Using r2SCAN in VASP, we calculate the cohesive energy of 12 crystals that contain sulfur one at a time until one reaches 4.272 eV/atom, within 0.040 eV/atom. r2SCAN+D3(BJ) supplies the relaxed structures on which these calculations rest.

The table lists the mean atomic mass of each candidate, which we already know.

| candidate | structure | mean atomic mass (u) |
|---|---|---|
| SiS2 | Ibam | 30.7 |
| SiS2 | P4_2/nmc | 30.7 |
| SiSeS | P2/m | 46.4 |
| Si2TeS3 | Cm | 46.7 |
| CS2 | rutile | 25.4 |
| GeS2 | P4_2/nmc | 45.6 |
| SnSeS | P2/m | 76.6 |
| SO2 | Aea2 | 21.4 |
| CSO | R3m | 20.0 |
| SiS2 | CdI2 type | 30.7 |
| SiTeS | Ima2 | 62.6 |
| InS | R3m | 73.4 |

The choice follows a trend seen in earlier results for crystals that contain sulfur. Those with a higher mean atomic mass mostly have a lower cohesive energy. First we calculate InS, which gives a cohesive energy of 3.378 eV/atom. The value is too low. Next comes SiS2 (Ibam), whose mean atomic mass of 30.7 u is lower, and it gives 4.279 eV/atom. So this is the crystal we want. The search takes two runs in total.